## Screening crystals that contain indium by lattice thermal conductivity at 300 K

Which of 11 crystals that contain indium has a lattice thermal conductivity at 300 K of 10.3 W/(m K), within 1.0 W/(m K)? We calculate the lattice thermal conductivity at 300 K for one candidate at a time, using PBEsol in the unnamed code. The Debye temperature of each candidate has been calculated before. These results are collected below.

| candidate | structure | elastic Debye temperature (K) |
|---|---|---|
| AlGaIn2Sb4 | P-4m2 | 220 |
| In5AsP4 | Imm2 | 281 |
| Al2In4As5P | P3m1 | 278 |
| In2SbAs | P3m1 | 208 |
| AlGaInSb3 | P3m1 | 235 |
| In3SbAsP | P3m1 | 229 |
| Ga3In2As2P3 | R3m | 324 |
| Ga2In5Sb7 | R3m | 205 |
| AlGa2In2As5 | I-4m2 | 293 |
| Al2In2SbP3 | Amm2 | 320 |
| InN | wurtzite | 374 |

Among crystals that contain indium, a higher Debye temperature has mostly gone with a higher lattice thermal conductivity at 300 K in earlier results. This helps us decide which candidate to try. We begin with Al2In2SbP3. Its lattice thermal conductivity at 300 K comes out as 16.5 W/(m K). Too high. To bring the value down, we move to a lower Debye temperature. The next candidate is In5AsP4 with 281 K, and it gives 33.1 W/(m K). The result for In5AsP4 moved away from the target, against the rule of thumb. So the Debye temperature is not all that matters. The search goes on. We are above the target, so the next crystal should have a lower Debye temperature. AlGaInSb3 fits, with 235 K, and gives 12.4 W/(m K). From the last two points, a straight line gives a Debye temperature of about 230 K for the target. We pick In3SbAsP, whose Debye temperature of 229 K is nearest, and obtain 9.7 W/(m K). We stop at In3SbAsP. Its value of 9.7 W/(m K) meets the target of 10.3 W/(m K), after four runs in total.